This search asks which of 8 films with (001) faces that contain nitrogen has an ionisation energy of 3.465 eV, within 0.060 eV. We calculate the ionisation energy with r2SCAN in VASP, one candidate at a time. All structures use geometries that PBE relaxed beforehand.

Earlier calculations supply these values of the band gap for the candidates:

```
candidate     crystal structure                     film  band gap (eV)
LuN(001)              rock salt                   11.8 Å            0.6
Sc2InN3(001)                  –  14 Å, In at the surface            0.6
TaNO(001)                P2_1/c                   10.3 Å            2.2
ScN(001)              rock salt                   13.6 Å            0.3
Ta3N5(001)                 Cmcm                   20.7 Å            1.6
MgTiN2(001)                Pnma                   10.7 Å            1.5
YN(001)               rock salt                   14.7 Å            0.6
Sc2AlN3(001)             I4/mmm                   19.6 Å            0.5
```

For films with (001) faces that contain nitrogen, earlier results link a larger band gap to a higher ionisation energy in most cases, and the choice of the next candidate follows this trend. We start with Sc2AlN3(001), whose ionisation energy comes out as 3.228 eV. That is too low, so the next candidate has a larger band gap: LuN(001), at 0.6 eV. It gives 3.479 eV. The result falls within the tolerance of the target, so this crystal is the one sought, found after two runs.